In this example, the question is which of 11 crystals that contain iron has a net spin moment per atom of 0.71 μB, within 0.05 μB. We calculate the net spin moment per atom for one candidate at a time, using RPBE in SIESTA. For the geometry, the structures were taken as relaxed earlier with PBE. Before we start, let's look at the density of states near the Fermi level of each candidate, as found in earlier calculations.

\begin{tabular}{lr}
\hline
candidate & DOS within 0.2 eV of the Fermi level (states/eV per atom) \\
\hline
LaFeSO2 (P4/mmm) & 0.5 \\
Fe4Ni3 (C2/m) & 1.0 \\
Fe2NiPt (P2/m) & 0.9 \\
FeGe (P6/mmm) & 0.8 \\
Fe2CoNi (R3m) & 1.1 \\
MnFeCo2Ni4 (Pmm2) & 0.8 \\
LaYFe2O6 (P4/mmm) & 0.5 \\
FeCo (Cmmm) & 0.8 \\
Fe2Co4SiPb (R-3m) & 0.6 \\
FeNiGe2O6 (R-3) & 0.7 \\
FeCoNi3Pt3 (P-4m2) & 1.1 \\
\hline
\end{tabular}

What do earlier results for crystals that contain iron tell us? Mostly, a higher density of states near the Fermi level goes together with a larger net spin moment per atom, and we will let this guide the choice.

As a first try, Fe2CoNi gives 1.88 μB.

The value lies above the target. A crystal with a lower density of states near the Fermi level is therefore next: Fe2Co4SiPb, whose density of states near the Fermi level is 0.6 states/eV per atom. It gives 1.23 μB.

That is too high, so next is a crystal with a lower density of states near the Fermi level: LaFeSO2, at 0.5 states/eV per atom. It gives 0.68 μB.

This is the crystal we were looking for, so the search is finished.